GaP (zinc blende): bulk modulus against biaxial strain in the (001) plane

The task is to determine the biaxial strain in the (001) plane that brings the bulk modulus of GaP (zinc blende) to 88.53 GPa, allowing a deviation of 0.70 GPa. Each run is a PBEsol calculation in Quantum ESPRESSO. Consider only -1.6, -0.8, 0, +0.8 and +1.6 %, since runs at any other setting are not possible here.

Start with +1.6 %. The result is 78.76 GPa.

The first value is too low, and it was obtained at an end of the range. Only one direction is left. Setting 0 % gives 85.46 GPa.

From the last two runs, a linear estimate gives -0.73 %. The run at the nearest setting, -0.8 %, yields 88.99 GPa.

Since this agrees with the target 88.53 GPa within the tolerance, the search stops here.